Among 9 crystals of space group Pmn2_1, we want one with a Debye temperature of 937.39 K, accepting a deviation of up to 10.00 K. The candidates are run one by one with PBEsol in VASP. The table below lists the mean nearest-neighbour distance of each candidate, taken from earlier calculations.

| candidate | mean nearest-neighbour distance (Å) |
|---|---|
| K2Na2AsCl | 3.026 |
| PdPtSi2 | 2.425 |
| LiBiTeSe | 2.710 |
| GaAlP2 | 2.358 |
| Al2SeS | 2.368 |
| TiSiO4 | 1.824 |
| HfSnO4 | 2.069 |
| Ag3PSe4 | 2.369 |
| NiPtSi2 | 2.345 |

We let earlier results guide the search. For crystals of space group Pmn2_1, those with a larger mean nearest-neighbour distance have mostly shown a lower Debye temperature.

1. A first run for NiPtSi2 yields 405.74 K.
2. Since the value is too low, we picked TiSiO4, which has a smaller mean nearest-neighbour distance of 1.824 Å. The result is 933.78 K.

With this value inside the tolerance, the search is complete and this crystal is the answer.